## Selecting from sheets that contain tin by minimum direct gap

Find which of 10 sheets that contain tin has a minimum direct gap within 0.10 eV of 1.52 eV. Each candidate is calculated in turn, using LDA in VASP. Earlier calculations give the mean nearest-neighbour distance of each candidate, listed below.

| candidate | form | mean nearest-neighbour distance (Å) |
|---|---|---|
| SnO2 | single layer | 2.0862 |
| PtSnS4 | 2 layers | 2.4041 |
| ZrSnO4 | single layer | 2.0846 |
| CaSnI2F2 | single layer | 2.6469 |
| SnBiSbS4 | single layer | 2.7420 |
| ZrTiSn2S8 | single layer | 2.4502 |
| SnBiSbTe4 | 2 layers | 3.0484 |
| SnSe2 | single layer | 2.6927 |
| Ba2GeSnSe4 | single layer | 2.8184 |
| SnSb2Te4 | 2 layers | 3.0299 |

In earlier results for sheets that contain tin, the mean nearest-neighbour distance and minimum direct gap mostly move in opposite directions, a larger mean nearest-neighbour distance going with a smaller minimum direct gap. This shapes the choice. We begin with Ba2GeSnSe4, which gives 0.47 eV. Too low. We therefore take ZrTiSn2S8, whose mean nearest-neighbour distance is smaller (2.4502 Å), and obtain 0.90 eV. Too low, so PtSnS4 is tried next, with its smaller mean nearest-neighbour distance of 2.4041 Å. Result: 1.28 eV. Since the value falls short of the target, we choose a smaller mean nearest-neighbour distance: SnO2 (2.0862 Å), which gives 3.45 eV. After four runs, the search ends without a match. The results and the guiding rule place the wanted mean nearest-neighbour distance between 2.0862 Å and 2.4041 Å, but no remaining candidate lies within these bounds. Closest was PtSnS4, with 1.28 eV.